### A search among films that contain cobalt for a chosen surface energy

Among 11 films that contain cobalt, a crystal with a surface energy of 0.581 J/m², within 0.080 J/m², was sought. Candidates were calculated one after another with PBE in CP2K 2026.2. Before the search, the mean nearest-neighbour distance of every candidate was available from earlier work, and these values were tabulated as follows.

| candidate | crystal structure | film | mean nearest-neighbour distance (Å) |
|---|---|---|---|
| CoAuAs2(10-10) | P-3m1 | 13.3 Å | 2.45 |
| CoPtSiGe(100) | P2_1 | 8.9 Å | 2.37 |
| CoNiSi2(010) | Pmc2_1 | 11.7 Å | 2.26 |
| CoMo2S4(001) | C2/m | 16.1 Å | 2.29 |
| CoSi(001) | P2_13 | 11.1 Å | 2.31 |
| CoPtSi2(001) | P2_1 | 14.1 Å | 2.36 |
| CoWP(010) | Pnma | 5.6 Å | 2.28 |
| Co2SbAsS2(001) | P2_1 | 11.5 Å | 2.29 |
| CoNiSiGe(100) | P2_1 | 13.5 Å | 2.34 |
| CoPdSi2(100) | P2_1 | 13.8 Å | 2.39 |
| AlCo2Si2(0001) | P-3m1 | 9.3 Å | 2.32 |

Among films that contain cobalt, earlier results had shown that a larger mean nearest-neighbour distance was mostly accompanied by a lower surface energy. I used this to choose the next candidate. For the first candidate, AlCo2Si2(0001), the calculation gave a surface energy of 1.628 J/m². Since the result was too high, the next candidate was chosen with a larger mean nearest-neighbour distance. This was CoPdSi2(100) (2.39 Å), which gave 0.845 J/m². The value exceeded the target, and CoAuAs2(10-10), whose mean nearest-neighbour distance of 2.45 Å was larger, was calculated next. It gave 0.533 J/m². With this result the crystal being looked for had been found, after three runs.